Lattice parameter c of GePb5C4 (R3m) as a function of pressure

This section describes a search for the pressure that brings the lattice parameter c of GePb5C4 (R3m) to 46.50 Å, within a tolerance of 0.08 Å. All runs used LDA in CP2K 2026.2. Runs could be performed only at 0, 1.5, 3 and 6 GPa.

The search begins at 0 GPa, with a result of 47.27 Å. Our value is too high. We know that pressure usually shortens the lattice parameters, so the next setting to try is 1.5 GPa, and it yields 46.99 Å. A straight line through the last two runs reaches the target at about 4.1 GPa. The nearest available setting is 3 GPa, which gives 46.76 Å. Fitting a straight line to the last two points gives an estimate of about 4.7 GPa. The next run is at the nearest available setting, 6 GPa, and gives 46.34 Å. No available setting meets the tolerance. The results for 3 GPa and 6 GPa, which are neighbours, bracket the target of 46.50 Å, and of the two, 6 GPa comes closest with 46.34 Å. Linear interpolation puts the target at about 4.9 GPa.